**Finding a crystal with a given minimum optical phonon frequency among crystals of space group Pm-3n**

This search asks which of 15 crystals of space group Pm-3n reaches a minimum optical phonon frequency of 83.1 cm⁻¹, within 3.0 cm⁻¹. We use PET-OMat-S in UPET and calculate one candidate at a time.

For each candidate, the volume per atom is known from previous calculations. These values are collected here.

| candidate | volume per atom (Å³) |
|---|---|
| Ta3Ga | 17.56 |
| Zr3Au | 21.16 |
| Mn3Ga | 11.62 |
| Ta3Al | 17.61 |
| V3As | 13.23 |
| PtMo3 | 15.66 |
| Nb3Au | 18.02 |
| MoGe3 | 16.14 |
| Nb3Pt | 17.57 |
| AlMo3 | 15.25 |
| V3Cu | 13.01 |
| NbGe3 | 17.22 |
| V3Si | 12.99 |
| Mo3Si | 14.74 |
| Zr3Al | 21.23 |

To choose among the candidates, we relied on a trend seen in earlier results for crystals of space group Pm-3n: a larger volume per atom mostly goes with a lower minimum optical phonon frequency. The calculation for Nb3Au, the first candidate, gives 65.6 cm⁻¹. We need to bring the value up, so the next crystal should have a smaller volume per atom. We pick NbGe3 (17.22 Å³) and get 65.2 cm⁻¹. The result for NbGe3 moved away from the target, against the rule of thumb. So the volume per atom is not all that counts, and we continue the search. We need to bring the value up, so the next crystal should have a smaller volume per atom. We pick PtMo3 (15.66 Å³) and get 88.8 cm⁻¹. A straight line through the last two results puts the target at a volume per atom of about 16.04 Å³. Of the candidates left, MoGe3 comes nearest, with 16.14 Å³, and it gives 83.0 cm⁻¹. That matches the target of 83.1 cm⁻¹, and so this crystal is the one sought. The search took four runs in total.